At what strain along [010] under uniaxial stress does the transverse strain of TiSi2O6 (C2) reach 0.112 % within 0.008 %? Runs with LAK in VASP settle this. Calculations are available only at -2, -1, +1 and +2 %, so the answer must be chosen from these settings.

At -2 %, the starting point, the result is 0.131 %.

Because a crystal that is stretched in one direction usually shrinks across it, a value that is too high calls for a move to -1 %. That setting gives 0.110 %. This meets the target of 0.112 % within the tolerance, and no further runs are needed.